Calculations with PBE in VASP 6.6.1 were run for GaPO4 (P3_121) to find the share of Ga replaced by Al giving a formation energy of -2.204 eV/atom, within 0.040 eV/atom. The available settings were 0, 33.3, 66.7 and 100 %, and no runs were made at other values.

At 66.7 %, the first calculation gave -2.484 eV/atom. This came out too low, but one run alone did not show the direction, so a second run followed at 33.3 %, giving -2.303 eV/atom. A linear estimate from the last two runs put the target at about 15 %, so we ran at 0 %, the closest setting available. It gave -2.123 eV/atom. The results for 0 % and 33.3 % lay on opposite sides of -2.204 eV/atom, and these two settings are next to each other in the list, so no further setting was left to try. Neither result was within the tolerance. The closest was 0 %, giving -2.123 eV/atom, and a straight-line estimate between them came to about 15 %.

For reference, the runs described above are given below in the order in which they were performed.

| share replaced (%) | formation energy (eV/atom) |
|---|---|
| 66.7 | -2.484 |
| 33.3 | -2.303 |
| 0 | -2.123 |